**Finding the biaxial strain in the (0001) plane that gives SnS2 (CdI2 type) the wanted density**

Here we search for the biaxial strain in the (0001) plane that gives SnS2 (CdI2 type) a density of 4.44 g/cm³, within 0.01 g/cm³. Each run is a calculation with PBE+D3 in CP2K 2026.2. For this question, the runs are limited to -2, -1, 0, +1 and +2 %. Other settings cannot be computed here.

At 0 %, the first calculation gives 4.34 g/cm³. So far the value is too low. Here some physics helps: stretching a crystal usually lowers its density. Following that, we try −1 % and get 4.38 g/cm³. If we draw a straight line through the last two results, it hits the target at about −2.5 %. We run the nearest available setting, −2 %, and get 4.44 g/cm³. Good, that lies within the tolerance of the target value. The search ends here.